Search over strain along [100] under uniaxial stress for the transverse strain of Sr3Ir2O7 (Ccce)

The aim was a transverse strain of 0.70 % for Sr3Ir2O7 (Ccce), with a tolerance of 0.07 %, reached by varying the strain along [100] under uniaxial stress. All runs were done in SevenNet at the SevenNet-l3i5 level. Runs were available for -2, -1, +1 and +2 %, and only for these.

At +1 %, the starting point, the result was -0.35 %. It is known that a crystal that is stretched in one direction usually shrinks across it. With the value too low, -1 % was chosen next and gave 0.36 %. A linear estimate from the last two runs put the target at about -2.0 %. The run was made at -2 %, the closest setting available, and gave 0.72 %. The search ended here, since the result was within the tolerance.